This search examines 8 crystals of space group R-3m for a Young's modulus of 53.52 GPa, with a tolerance of 10.00 GPa. Each candidate is calculated individually with PET-OMat-S, using UPET. The mean nearest-neighbour distance of each candidate is known from earlier calculations and is listed below.

| candidate | mean nearest-neighbour distance (Å) |
|---|---|
| Nb3Al4C6 | 2.076 |
| ScTlTe2 | 3.089 |
| ScAl2InN4 | 2.140 |
| ErNbC2 | 2.315 |
| Ta6V7 | 2.633 |
| Zr2VZn3 | 2.741 |
| Rh4SnAs | 2.484 |
| Mg6Sb3As | 2.749 |

For crystals of space group R-3m, earlier results indicate that the Young's modulus is mostly lower where the mean nearest-neighbour distance is larger. This trend is used to choose the next candidate.

The search begins with Ta6V7, which gives 144.19 GPa. The value is above the target. A larger mean nearest-neighbour distance is therefore sought, and Mg6Sb3As (2.749 Å) is calculated next, giving 54.05 GPa. This crystal therefore meets the target of 53.52 GPa, and the search concludes after two runs.